### Volume per atom of SiC (zinc blende) as a function of biaxial strain in the (001) plane

Goal of this search: a volume per atom of 10.326 Å³ for SiC (zinc blende), with a tolerance of 0.030 Å³. The setting varied is biaxial strain in the (001) plane. Calculations use PBE in VASP. For this search, the available settings are -2.4, -1.2, 0, +1.2 and +2.4 %. Values in between cannot be calculated.

The first run, at 0 %, gives 10.499 Å³.

Here the result is too high. It is known that stretching a crystal usually gives it more volume. Following this, we try −1.2 %. It yields 10.329 Å³. The result matches 10.326 Å³ within the tolerance. We stop here.